## Choosing the biaxial strain in the (001) plane that gives GaAs (zinc blende) a wanted in-plane stress

The task is to find the biaxial strain in the (001) plane that gives GaAs (zinc blende) an in-plane stress of 1.809 GPa. The result may differ from the target by 0.400 GPa. Each run uses r2SCAN in VASP 6.6.1. The only settings that can be computed are -3, -1.5, +1.5 and +3 %.

We begin with a run at -3 %. This gives -4.194 GPa. The current value is too low. From physics, more stretching needs more tensile stress. The search therefore moves to -1.5 %. This run gives -1.950 GPa. A straight line through the two latest runs suggests about +1.0 %. The run is made at +1.5 %, the closest available setting. It gives 1.737 GPa. This is within the tolerance of the target. The search stops here.